We are given 10 crystals that contain lanthanum and wish to find one whose density lies within 0.1 g/cm³ of 7.8 g/cm³. The density is computed for a single candidate at a time, with PET-OMat-S in UPET.

The mean atomic mass of each candidate is already known and is given in the table below.

| candidate | structure | mean atomic mass (u) |
|---|---|---|
| NaLaHf2O6 | Fm-3m | 61.5 |
| La2Zn6Ge2Sn | Amm2 | 84.9 |
| LiLaVO4 | P4/nmm | 37.3 |
| La4C2N5 | C2/m | 59.1 |
| KLaHf2O6 | Pmm2 | 63.1 |
| LaNiPtSi2 | I4mm | 89.8 |
| CaLaSn5Pb | Pmmm | 122.5 |
| La2MgWO6 | R-3 | 58.2 |
| La3Pb7 | Cmmm | 186.7 |
| LiLa2NiSb4 | P-4m2 | 103.8 |

Among crystals that contain lanthanum, a higher mean atomic mass has mostly gone with a higher density in earlier results, and this guides which candidate to try.

The search opens with La2Zn6Ge2Sn, which gives 6.8 g/cm³. The result is below the target. The next candidate should have a higher mean atomic mass, and CaLaSn5Pb, at 122.5 u, gives 7.2 g/cm³. A linear estimate from the last two results points to a mean atomic mass of roughly 178.9 u. Among those not yet tried, La3Pb7 lies nearest with 186.7 u, and we obtain 9.9 g/cm³. Taking the results so far together with the rule that has guided the search, the crystal we are looking for should have a mean atomic mass between 122.5 u and 186.7 u. None of the candidates not yet tried falls within that range, so the search ends here. The closest result was that of CaLaSn5Pb, at 7.2 g/cm³.